Selection of crystals of space group P4mm that contain oxygen by band gap

The aim is to identify, among 9 crystals of space group P4mm that contain oxygen, a crystal whose band gap is 3.96 eV within 0.10 eV. Calculations with B3LYP in VASP 6.6.1 are performed on one candidate at a time. Structural relaxation preceded these calculations and was performed with PBE+D3(BJ).

The following table lists the candidates together with their mean atomic mass, which is already known.

| candidate | mean atomic mass (u) |
|---|---|
| In2IBrO2 | 78.07 |
| As2IBrO2 | 64.77 |
| Bi2IBrO2 | 109.46 |
| TiHgBi2O6 | 76.24 |
| Sb2IBrO2 | 80.39 |
| MgZrO3 | 32.71 |
| MgGeO3 | 28.99 |
| MgTiO3 | 24.03 |
| MgSnO3 | 38.20 |

In crystals of space group P4mm that contain oxygen, a higher mean atomic mass has usually been associated with a smaller band gap. This observation, limited to crystals of space group P4mm that contain oxygen, guides the order in which candidates are examined. The search begins with MgSnO3, for which the calculation gives 3.12 eV. Because this value is below the target, the next calculation concerns MgTiO3, whose mean atomic mass is lower, at 24.03 u. It returns 4.93 eV. A linear estimate based on the last two calculations gives a mean atomic mass of approximately 31.62 u. The search continues with MgZrO3, whose mean atomic mass of 32.71 u is the nearest available, and obtains 4.19 eV. The search ended without a match. The results obtained and the rule that guided the search indicate that the sought crystal would have a mean atomic mass between 32.71 u and 38.20 u, yet none of the remaining candidates falls within that range. The closest result was that of MgZrO3, at 4.19 eV.